This section identifies which of 8 crystals that contain tungsten reaches a band gap of 0.63 eV to within 0.03 eV. Each candidate is calculated in turn with PBE in SIESTA. The geometries entering these calculations had been relaxed with r2SCAN+D3(BJ). Below, each candidate is listed with its known mean atomic mass.

| candidate | structure | mean atomic mass (u) |
|---|---|---|
| W3MoTe2S6 | Pm | 91 |
| W3MoTe2Se6 | Pm | 115 |
| TiW2MoSe8 | Pmm2 | 95 |
| NbW3Se4S4 | Pm | 91 |
| W3MoTe2Se3S3 | Pm | 103 |
| W3MoTe2SeS5 | Pm | 95 |
| Nb2W2TeSe7 | Pm | 103 |
| W3MoTe2Se5S | Pm | 111 |

Earlier results for crystals that contain tungsten show that those with a higher mean atomic mass mostly have a larger band gap. This guides the choice of candidates.

As the first candidate, W3MoTe2SeS5 has a band gap of 0.71 eV. Since the result exceeds the target, the next candidate has a lower mean atomic mass. This is W3MoTe2S6 (91 u), which gives 0.64 eV. The search ends with W3MoTe2S6, whose result of 0.64 eV agrees with 0.63 eV within the tolerance.